AuSn (NiAs type): setting the lattice parameter c by pressure

Calculations in the unnamed code with PBEsol are used here. They should find the pressure at which AuSn (NiAs type) reaches a lattice parameter c of 5.45 Å, within 0.01 Å. The choice of settings is fixed. Calculations can be done at 0, 2, 4 and 6 GPa, and at no other values.

We start at 0 GPa. The result is 5.53 Å. Here the result is too high. It is known that pressure usually shortens the lattice parameters. Following this, we try 4 GPa. It yields 5.48 Å. Draw a straight line through the last two results. It hits the target at about 6.4 GPa. We run the nearest setting, 6 GPa, and get 5.45 Å. That is close enough to 5.45 Å. The search stops after three runs.

The table below lists every run described above, in the order in which it was made.

| pressure (GPa) | c (Å) |
|---|---|
| 0 | 5.53 |
| 4 | 5.48 |
| 6 | 5.45 |